## Tuning the lattice parameter c of Co3NiSi8 (Cmmm) by pressure

Co3NiSi8 (Cmmm), lattice parameter c. Want 3.7289 Å, within 0.0040 Å. Will scan pressure. MACE-MPA-0 calculations in MACE. Settings are limited to 0, 5, 10 and 15 GPa. Other values cannot be run.

Run 1, at 0 GPa, gives 3.8128 Å. 10 GPa is next, because pressure usually shortens the lattice parameters and the value so far is too high. It gives 3.7551 Å. From a straight line through the last two results: about 14.5 GPa. Nearest setting, 15 GPa, gives 3.7298 Å. This is within the tolerance of the target. The search ends.

All runs so far, in the order they were made:

```
pressure (GPa),c (Å)
0,3.8128
10,3.7551
15,3.7298
```